Share of Ga replaced by Al needed to reach a target mean nearest-neighbour distance in Ga2O3 (C2/m)

At which share of Ga replaced by Al does the mean nearest-neighbour distance of Ga2O3 (C2/m) reach 1.807 Å, within 0.003 Å? This is answered here by calculations with PBEsol in Quantum ESPRESSO. For this question, results exist at 0, 25, 50, 75 and 100 % only.

A first calculation at 25 % yields 1.858 Å. Too high so far. A second point is needed to see the direction, and the run at 50 % gives 1.809 Å. This is within the tolerance, so the search ends here.